This problem asks for the pressure that brings the density of ZrO2 (fluorite) to 6.21 g/cm³, within 0.01 g/cm³. Each run is a PBE calculation in the unnamed plane-wave code. A run may be performed at each of the settings 0, 2, 4 and 6 GPa, but at no other setting.

A first run is made at 0 GPa. It gives 6.11 g/cm³.

The current value is too low. It is known that pressure raises the density, so the search continues with 4 GPa, which yields 6.21 g/cm³. This lies within the tolerance of the target value, and no further runs are needed.